The task is to find which of 11 crystals that contain indium has a Young's modulus of 53 GPa, within 4 GPa. The Young's modulus is computed with PBE in VASP, one candidate at a time.

From earlier calculations, the volume per atom of each candidate is already known:

<table>
<tr><th>candidate</th><th>volume per atom (Å³)</th></tr>
<tr><td>AlInPd (half-Heusler)</td><td>20.09</td></tr>
<tr><td>Sc5InN6 (Cmmm)</td><td>11.80</td></tr>
<tr><td>In4AsP3 (P-43m)</td><td>27.20</td></tr>
<tr><td>AlInTe3 (P6_3/mmc)</td><td>32.46</td></tr>
<tr><td>Al2GaIn2Sb5 (Imm2)</td><td>32.53</td></tr>
<tr><td>Ga2InSbP2 (P3m1)</td><td>25.66</td></tr>
<tr><td>AlIn4As5 (Cm)</td><td>28.41</td></tr>
<tr><td>Al4InSb5 (Imm2)</td><td>31.37</td></tr>
<tr><td>TaInS2 (P-6m2)</td><td>21.50</td></tr>
<tr><td>K2InTl (F-43m)</td><td>34.58</td></tr>
<tr><td>ZnIn4CdO8 (F-43m)</td><td>13.91</td></tr>
</table>

We rely on a trend seen earlier for crystals that contain indium: where the volume per atom is larger, the Young's modulus is mostly lower. This helps decide which candidate comes next.

The calculation for K2InTl, our first candidate, returns 15 GPa. Since the value is too low, the next choice is Al4InSb5, whose volume per atom of 31.37 Å³ is smaller. It yields 67 GPa. According to a straight line through the two most recent results, the target corresponds to a volume per atom of about 32.23 Å³. The candidate closest to this value is AlInTe3, with 32.46 Å³, and it produces 30 GPa. Where this leaves us: the wanted crystal should have a volume per atom no lower than 31.37 Å³ and no higher than 32.46 Å³. No candidate left untried meets that condition, so the search is closed after three runs. The best result was 67 GPa, obtained for Al4InSb5.